The question is which of 14 crystals that contain arsenic has a minimum direct gap of 0.844 eV, to within 0.050 eV. To answer it, we calculate the minimum direct gap candidate by candidate, using WC in FLEUR. Before these calculations, the crystal structures had been relaxed with a different method, PBEsol.

Here is the mean atomic mass of each candidate, which is already known:

| candidate | structure | mean atomic mass (u) |
|---|---|---|
| Al3AsP2 | I-4m2 | 36 |
| AlGa2AsP2 | I-4m2 | 51 |
| KCdAs | P4/nmm | 75 |
| K2NaGaAs2 | Ibam | 53 |
| AlBAs2 | R3m | 47 |
| AlGa2As3 | Imm2 | 65 |
| TiCoAs | half-Heusler | 61 |
| TaCu3As2I2 | Cmm2 | 97 |
| AlGaInAs3 | Imm2 | 73 |
| Ga3AlAs4 | Pmm2 | 67 |
| B2SbAs | P-4m2 | 55 |
| Mg3As2 | P-3m1 | 45 |
| Al4AsP3 | I-42m | 34 |
| B2SbAs | R3m | 55 |

To choose well, we use what earlier results show for crystals that contain arsenic, namely that a higher mean atomic mass mostly comes with a smaller minimum direct gap.

1. For KCdAs, the first one we try, the minimum direct gap is 0.184 eV.
2. We are below the target, which points to a lower mean atomic mass. The next candidate is B2SbAs (P-4m2), with a mean atomic mass of 55 u, and it gives 0.830 eV.

We have found our crystal, so the search is finished.